Among 12 selenium-doped crystals, I wanted one with a substitution energy of 0.973 eV, to within 0.200 eV. The substitution energy was calculated with MACE-MPA-0 in MACE 0.3.16 for one candidate at a time.

From earlier calculations I have the change in volume per atom for every candidate:

<table>
<tr><th>candidate</th><th>crystal structure</th><th>defect</th><th>change in volume (%)</th></tr>
<tr><td>Al4P3N</td><td>P-43m</td><td>Se-doped, cell of 32 atoms</td><td>0.5</td></tr>
<tr><td>CuSi2P3</td><td>P3m1</td><td>Se-doped, cell of 24 atoms</td><td>2.4</td></tr>
<tr><td>Ti2CN</td><td>P4/mmm</td><td>Se-doped, cell of 32 atoms</td><td>4.4</td></tr>
<tr><td>Zr2S</td><td>CdI2 type</td><td>Se-doped, cell of 27 atoms</td><td>1.0</td></tr>
<tr><td>AlGaPN</td><td>Pmm2</td><td>Se-doped, cell of 32 atoms</td><td>0.9</td></tr>
<tr><td>Ca2Ta2O7</td><td>Fd-3m</td><td>Se-doped, cell of 44 atoms</td><td>3.6</td></tr>
<tr><td>CuS</td><td>P6_3/mmc</td><td>Se-doped, cell of 36 atoms</td><td>1.3</td></tr>
<tr><td>AlGa2As3</td><td>P3m1</td><td>Se-doped, cell of 24 atoms</td><td>-0.2</td></tr>
<tr><td>GaB5As6</td><td>Cm</td><td>Se-doped, cell of 36 atoms</td><td>0.6</td></tr>
<tr><td>RuO2</td><td>P4_2/mnm</td><td>Se-doped, cell of 24 atoms</td><td>4.1</td></tr>
<tr><td>Zr3O</td><td>R-3c</td><td>Se-doped, cell of 32 atoms</td><td>2.5</td></tr>
<tr><td>GaIn2AsP2</td><td>P3m1</td><td>Se-doped, cell of 24 atoms</td><td>0.5</td></tr>
</table>

The choice follows a trend seen earlier among selenium-doped crystals, where a larger change in volume per atom mostly goes with a higher substitution energy.

The first candidate is Se-doped Ti2CN, and its substitution energy comes out as 2.734 eV.

Above the target, so I went to a smaller change in volume per atom. Se-doped Ca2Ta2O7 (3.6 %) gives 6.283 eV.

For Se-doped Ca2Ta2O7 the value went the wrong way despite its change in volume per atom. The rule of thumb does not hold every time, and I carried on. Since the result is above the target, I picked Se-doped Al4P3N, with a smaller change in volume per atom of 0.5 %. Its result is -0.358 eV.

Drawing a straight line through the last two results points to a change in volume per atom near 1.1 %. I ran Se-doped Zr2S, with 1.0 %, and got 0.847 eV.

This is the crystal I was looking for, so the search ends here.